**Search over biaxial strain in the (001) plane for a set density of states near the Fermi level of Ti5Se4 (I4/m)**

Question: at which biaxial strain in the (001) plane does the density of states near the Fermi level of Ti5Se4 (I4/m) reach 0.66 states/eV per atom, within 0.01 states/eV per atom? Calculations with r2SCAN in the unnamed code are used to find out. The available settings are -1.5, -0.75, 0, +0.75 and +1.5 %, and no others can be run.

Starting at 0 %, the calculation gives 0.70 states/eV per atom. With the value above target, the next run goes to +0.75 % to see the trend. It gives 0.73 states/eV per atom. On a linear estimate the target lies at about -1.00 %. The closest setting that can be run is -0.75 %: 0.68 states/eV per atom. Drawing a straight line through the two latest results points to roughly -1.35 %. At -1.5 %, the nearest setting, the value is 0.66 states/eV per atom. Target reached, and the search ends after four runs.

Below are the runs, in the order they were done.

| strain (%) | DOS within 0.2 eV of the Fermi level (states/eV per atom) |
|---|---|
| 0 | 0.70 |
| 0.75 | 0.73 |
| -0.75 | 0.68 |
| -1.5 | 0.66 |